The volume per atom of Ti6TaWC8 (P2/m) depends on the strain along [010] under uniaxial stress. Which strain along [010] under uniaxial stress gives 10.013 Å³, within 0.009 Å³? PBEsol calculations in VASP are used to find out. Runs are available only at -2.25, -1.5, -0.75 and 0 %.

The search starts at 0 %. The result is 10.082 Å³. The value is too high, and stretching a crystal usually gives it more volume. So −0.75 % comes next. It gives 10.039 Å³. The last two runs, joined by a straight line, point to about −1.20 %. The closest available setting is −1.5 %, which gives 9.996 Å³. Neither −1.5 % nor −0.75 % gives a result within the tolerance, though 10.013 Å³ lies between the two. The best available is −1.5 %, which gives 9.996 Å³. Interpolating linearly gives about −1.20 % for the target.